The density of LiZr (P4/nmm) depends on the share of Zr replaced by Ti. We look for the share of Zr replaced by Ti that gives 3.137 g/cm³, within 0.060 g/cm³. For this we run PW91 calculations in SIESTA 5.4.2. Settings in between cannot be run. The allowed settings are 0, 25, 50, 75 and 100 %.

The first setting tried is 0 %. It yields 3.779 g/cm³. The first run sits at one end of the available settings. Its value is too high. Settings on one side remain to be tried. Next comes 25 %, with a result of 3.482 g/cm³.

Draw a straight line through the last two results. It meets the target near 54 %. The closest setting we can use is 50 %, which gives 3.169 g/cm³. This result matches 3.137 g/cm³ within the tolerance. So the search is complete.

The next table collects the runs described so far. They are listed in the order they were made.

| share replaced (%) | density (g/cm³) |
|---|---|
| 0 | 3.779 |
| 25 | 3.482 |
| 50 | 3.169 |